# Band gap of Na2YAuCl6 (Fm-3m) as a function of pressure

The band gap of Na2YAuCl6 (Fm-3m) depends on the pressure. The setting at which it reaches 1.828 eV, within 0.008 eV, is located here by calculations with PBE in ABINIT. Calculations can be performed only at the following settings: 0, 2, 4 and 6 GPa.

Starting at 0 GPa, one obtains 1.853 eV. The search began at a setting at the edge of the range, where the value proved too high. This leaves settings on a single side, of which 4 GPa comes next. Its result is 1.771 eV. Drawing a straight line through the two most recent results, one expects the target at roughly 1.2 GPa. At 2 GPa, the nearest setting to this, the value is 1.830 eV. It agrees with the target of 1.828 eV within the tolerance, which concludes the search.